We seek the share of Ge replaced by Si at which Ge3N4 (I-43d) has an estimated Vickers hardness of 22.0 GPa. A deviation of 0.3 GPa is accepted. The estimated Vickers hardness is calculated with PBEsol, using the unnamed plane-wave code. Only the settings 0, 16.7, 50, 83.3 and 100 % can be computed. Values between them are not available.

A first calculation at 0 % yields 15.1 GPa. The value from the first run is too low. That run used the outermost setting, so nothing lies further in that direction. We therefore turn to 50 %, and obtain 18.3 GPa.

The step was in the right direction but too small. The next setting is 83.3 %. There the value is 20.7 GPa. This moved toward the target but stopped short. A run further along, at 100 %, gives 22.0 GPa. The result is close enough to 22.0 GPa. The search is complete after four runs.